The biaxial strain in the (001) plane at which the minimum direct gap of LaCuSO (P4/nmm) equals 1.571 eV, to within 0.005 eV, is found by calculations in FLEUR with WC. Before these calculations, the structures were relaxed with PBEsol. Admissible settings: -2, -1, 0, +1 and +2 %. No intermediate values can be computed.

A first calculation at 0 % returns 1.548 eV. Too low, direction unknown. Second run at +1 %: 1.518 eV. A line through the last two points meets the target at about -0.8 %. The run at -1 %, the nearest setting, yields 1.571 eV. The deviation from the target 1.571 eV is within the tolerance. The search ends here.